The question here is which of 10 crystals of two elements has a volume per atom of 15.63 Å³, within 0.80 Å³. The volume per atom is calculated for one candidate at a time with RPBE in SIESTA 5.4.2. The table below gives the mean atomic mass of each candidate, which is available before the search begins.

| candidate | structure | mean atomic mass (u) |
|---|---|---|
| Rb5Ag3 | P3m1 | 93.9 |
| Mg2Si | antifluorite | 25.6 |
| Zn2Cu | cubic Laves | 64.8 |
| MoO3 | ReO3 type | 36.0 |
| RbC8 | Fddd | 20.2 |
| SrCd | CsCl type | 100.0 |
| ZrO2 | P4_2/mnm | 41.1 |
| TiO2 | I4_1/amd | 26.6 |
| Si3C | Imm2 | 24.1 |
| Si2Ge | P3m1 | 42.9 |

Since, among crystals of two elements, the volume per atom has mostly been larger where the mean atomic mass is higher, the workflow takes this into account when choosing the next candidate.

Starting the search, Rb5Ag3 is calculated first and gives 57.05 Å³. This is too high, so the next candidate should have a lower mean atomic mass. The choice is Si3C, whose mean atomic mass is 24.1 u, and it gives 15.39 Å³. Since the result lies within the tolerance around the target of 15.63 Å³, this crystal is the one sought, and the search is complete.